## Searching among crystals that contain lead for a set value of transverse speed of sound

The question is which of 13 crystals that contain lead has a transverse speed of sound of 1.1 km/s, within 0.1 km/s. The transverse speed of sound is calculated one candidate at a time with MACE-MPA-0 in MACE 0.3.16.

The table below gives the mean nearest-neighbour distance of each candidate, taken from earlier calculations.

| candidate | structure | mean nearest-neighbour distance (Å) |
|---|---|---|
| Ca3Li3CdPb | R-3m | 3.3670 |
| GePb2C | P3m1 | 2.4421 |
| SnPb4Te3S2 | R-3m | 3.1334 |
| SrSnPb | P6_3/mmc | 3.1521 |
| CsSnPbBr5 | Fmmm | 2.9941 |
| YPb3 | Cu3Au type | 3.4539 |
| LiRePb2O6 | Fm-3m | 2.1119 |
| BaZr2PbO6 | Pmm2 | 2.2154 |
| PbTiO3 | cubic perovskite | 2.1522 |
| Si3Ge2PbN8 | Pm | 1.8065 |
| PbTiO3 | P4mm | 1.9939 |
| Ti2SnPbO6 | P4mm | 1.9813 |
| InPbSe2 | P4/mmm | 3.0395 |

Earlier results for crystals that contain lead show that those with a larger mean nearest-neighbour distance mostly have a lower transverse speed of sound. This trend guides the choice of candidates.

The first candidate is LiRePb2O6. Its transverse speed of sound comes out as 1.7 km/s.

The result exceeds the target. So we choose GePb2C, whose mean nearest-neighbour distance is larger at 2.4421 Å. Its result is 1.5 km/s.

From a linear estimate through the last two points, the target lies at a mean nearest-neighbour distance of about 3.1025 Å. SnPb4Te3S2, at 3.1334 Å, comes closest and returns 1.7 km/s.

The result for SnPb4Te3S2 moved away from the target, against the rule of thumb. So mean nearest-neighbour distance is not all that counts. As the result lies above the target, the next choice is YPb3, with a larger mean nearest-neighbour distance of 3.4539 Å. It gives 1.1 km/s.

This is the crystal that was looked for. No further candidates need to be checked.